# Finding the biaxial strain in the (001) plane that gives HfSiO4 (I4_1/amd) a chosen density

Using the unnamed code with r2SCAN, we search for the biaxial strain in the (001) plane at which HfSiO4 (I4_1/amd) reaches a density of 6.75 g/cm³, within 0.01 g/cm³. Calculations are available only at the following settings: 0, +1, +2 and +3 %.

The first run, at 0 %, gives 6.95 g/cm³. The value so far is too high. Since stretching a crystal usually lowers its density, the next setting should lie on the side this indicates, so we try +2 %. It gives 6.75 g/cm³. This lies close enough to the target, and we stop here.